The aim is to find, among 11 crystals that contain germanium, one with a bulk modulus of 150 GPa, within 4 GPa. Candidates are calculated one after the other with PET-OMAD-S in UPET 0.3.1. Earlier calculations give the volume per atom of each candidate:

```json
[
  {"candidate": "Cd4Si2GeSnN8", "structure": "P1", "volume per atom (Å³)": 12.976},
  {"candidate": "TiTaGe2", "structure": "Pmm2", "volume per atom (Å³)": 15.969},
  {"candidate": "BaHfInGe2", "structure": "Cmmm", "volume per atom (Å³)": 24.262},
  {"candidate": "MgGeN2", "structure": "I-42d", "volume per atom (Å³)": 11.783},
  {"candidate": "Si3Ge5Sn2", "structure": "R3m", "volume per atom (Å³)": 23.987},
  {"candidate": "WGeC2", "structure": "P3m1", "volume per atom (Å³)": 12.415},
  {"candidate": "Ge3Sn3N8", "structure": "C2", "volume per atom (Å³)": 12.976},
  {"candidate": "Cu2HgGeTe4", "structure": "I-42m", "volume per atom (Å³)": 28.182},
  {"candidate": "Si3Ge", "structure": "P3m1", "volume per atom (Å³)": 20.590},
  {"candidate": "GePb4TeSe4", "structure": "R3m", "volume per atom (Å³)": 27.911},
  {"candidate": "Sc3GaGe", "structure": "Pm-3m", "volume per atom (Å³)": 24.349}
]
```

For crystals that contain germanium, earlier results link a larger volume per atom to a lower bulk modulus in most cases. Candidates are chosen with this in mind. Run 1: GePb4TeSe4, with a bulk modulus of 46 GPa. Below target, so the next candidate is Cd4Si2GeSnN8, with a smaller volume per atom of 12.976 Å³. It gives 155 GPa. Above target, so the next candidate is Si3Ge, with a larger volume per atom of 20.590 Å³. It gives 82 GPa. This is too low, so the next candidate has a smaller volume per atom: TiTaGe2, with 15.969 Å³. It gives 149 GPa. This crystal is the one sought, and the search stops after four runs.